**Finding the share of Mo replaced by Cr at which FeCoMo4B4 (P4/m) reaches a target maximum atomic spin moment**

We want a maximum atomic spin moment of 1.70 μB for FeCoMo4B4 (P4/m), within 0.02 μB. The setting to change is the share of Mo replaced by Cr. All runs are PBEsol calculations in VASP. Before these calculations, all structures had been relaxed with PBE. Only a fixed set of settings can be used. These are 0, 25, 50, 75 and 100 %.

The first setting is 100 %. It gives 1.55 μB. The first run already sat at an end of the range and came out too low. So the search can only move in one direction. We try 75 % next. It gives 1.59 μB. Fit a straight line to the last two points. It predicts the target at about 6 %. So we try 0 %, which gives 1.80 μB. We draw a straight line through the last two results. It meets the target near 36 %. We run at 25 %, the closest setting, and get 1.73 μB. The runs at 25 % and 75 % bracket the target. The next run is at 50 %, in between. The result is 1.65 μB. The search ends without a match. The settings 25 % and 50 % are next to each other, and 1.70 μB lies between their results. Both miss the tolerance. 25 % comes closest, at 1.73 μB. Linear interpolation between the two gives about 34 %.